## Tuning the Fermi velocity of Fe (bcc) by biaxial strain in the (110) plane

The biaxial strain in the (110) plane at which the Fermi velocity of Fe (bcc) equals 4.162 ×10⁵ m/s within 0.007 ×10⁵ m/s is sought. Calculations are carried out with OFR2 in VASP 6.6.1. The available settings are limited to 0, +1, +2 and +3 %, and no runs are possible at other values.

Starting at +1 %, the first result is 4.088 ×10⁵ m/s. This value is below the target. Since the direction of the required change cannot be inferred from a single run, a second run is made at +3 %, which gives 4.014 ×10⁵ m/s. The direction of the last step was incorrect. A run in the opposite direction, at 0 %, gives 4.160 ×10⁵ m/s. This is within the tolerance around the target of 4.162 ×10⁵ m/s, and the search is ended after three runs.